**Finding the biaxial strain in the (100) plane that gives HfTi3O8 (Cm) the wanted volume per atom**

For HfTi3O8 (Cm), I look for the biaxial strain in the (100) plane that brings the volume per atom to 12.003 Å³, with a tolerance of 0.020 Å³. Each run is an r2SCAN calculation in VASP 6.6.1. For this question, I am limited to -2, -1, 0, +1 and +2 %.

At 0 % the calculation gives 12.062 Å³.
My result is too high at this point. Since stretching a crystal usually gives it more volume, the next setting should be -1 %. It gives 11.992 Å³.
That is close enough to the target of 12.003 Å³, and I stop after two runs.